This section determines the isotropic strain at which the minimum direct gap of TiO2 (anatase) reaches 2.33 eV, within 0.01 eV. The question is answered by calculations with PBEsol in the unnamed code. Results can be obtained at 0, +0.6, +1.8, +2.4 and +3 %, and at no other settings.

The search begins at 0 %, where the result is 2.44 eV.

A result above the target at the outermost setting leaves only one direction open for the search. The calculation proceeds to +1.8 %, which gives 2.33 eV. This agrees with the target within the tolerance, so no further calculation is required.